This entry searches 12 films that contain oxygen for one with an ionisation energy of 7.11 eV, allowing 0.10 eV. I calculate candidates in turn with r2SCAN, using the unnamed plane-wave code. The following table shows the mean nearest-neighbour distance of the candidates, as obtained in earlier calculations.

| candidate | crystal structure | film | mean nearest-neighbour distance (Å) |
|---|---|---|---|
| LaZnPO(100) | P4/nmm | 12.0 Å | 2.3515 |
| InGaZnO4(11-20) | R3m | 8.2 Å | 1.9404 |
| Sc2InCu3O6(11-20) | – | 10 Å, In at the surface | 1.8699 |
| Ag2SeO4(001) | Fddd | 6.3 Å | 1.8655 |
| ScTaO4(110) | P2/c | 3.7 Å | 1.9438 |
| Ba2SnPbO6(100) | – | 9 Å, O at the surface | 2.1535 |
| TiCoO3(0001) | R-3 | 14.0 Å | 1.8953 |
| SrZnO2(100) | Pnma | 5.8 Å | 2.0052 |
| SnSiO4(110) | C222_1 | 5.1 Å | 1.6964 |
| ZrTiO4(100) | Pmn2_1 | 3.9 Å | 1.8377 |
| LaOF(0001) | R-3m | 13.4 Å | 2.4548 |
| NbAlO4(010) | Pbcn | 11.3 Å | 1.8309 |

Earlier results for films that contain oxygen show that those with a larger mean nearest-neighbour distance mostly have a lower ionisation energy. This guides the choice of the next candidate.

I start with Ba2SnPbO6(100), which gives 6.11 eV. The value falls short, so I move to ScTaO4(110), where the mean nearest-neighbour distance is smaller (1.9438 Å). It gives 7.19 eV. With this, the crystal that meets the target of 7.11 eV is found, and the search ends.